For GeSnSe2S2 (single layer), the question is which biaxial strain in its plane gives a mean nearest-neighbour distance of 2.521 Å within 0.002 Å. It is answered with PET-OMAD-S calculations, run in UPET 0.3.1. The choice is limited to -2.4, -1.2, 0, +1.2 and +2.4 %, since these are the only settings at which runs can be made.

Starting at 0 %, the calculation gives 2.507 Å. Here the value is too low, and stretching a crystal usually moves its atoms apart. This points to +1.2 % as the next setting, which yields 2.520 Å. This is close enough to the target to fall within the tolerance, and the search finishes with two runs.